**Adjusting biaxial strain in the (001) plane to reach a target phonon-limited resistivity at 300 K for TaC (rock salt)**

Search over biaxial strain in the (001) plane for TaC (rock salt): the phonon-limited resistivity at 300 K should come to 25 μΩ cm within 1 μΩ cm. Calculations: r2SCAN, the unnamed code. The available settings are -0.8, 0, +0.8 and +1.6 %, and no runs can be made at other values.

Initial setting +0.8 % gives 22 μΩ cm.

Below target. To find the direction, a second run at 0 %: 20 μΩ cm.

A straight line through the last two runs reaches the target at about +2.00 %. Nearest available setting: +1.6 %, giving 25 μΩ cm.

That is near enough to 25 μΩ cm, so the search ends after three runs.